**BN (zinc blende): finding the biaxial strain in the (110) plane for a given mean nearest-neighbour distance**

Which biaxial strain in the (110) plane gives BN (zinc blende) a mean nearest-neighbour distance of 1.552 Å, within 0.003 Å? Runs with PET-MAD-S 1.6 in UPET 0.3.1 settle this. Calculations can only be run at the following settings: -3, -2, -1 and 0 %.

The first run, at 0 %, gives 1.561 Å. The current result is too high. Given that stretching a crystal usually moves its atoms apart, -2 % is the sensible next choice, and it yields 1.532 Å. A straight line through the last two runs reaches the target at about -0.6 %. The nearest available setting is -1 %, which gives 1.546 Å. So no available setting reaches 1.552 Å within the tolerance: -1 % and 0 % are neighbours whose results lie on either side of it. We settle on -1 %, the closer of the two, with 1.546 Å. By linear interpolation the target corresponds to about -0.6 %.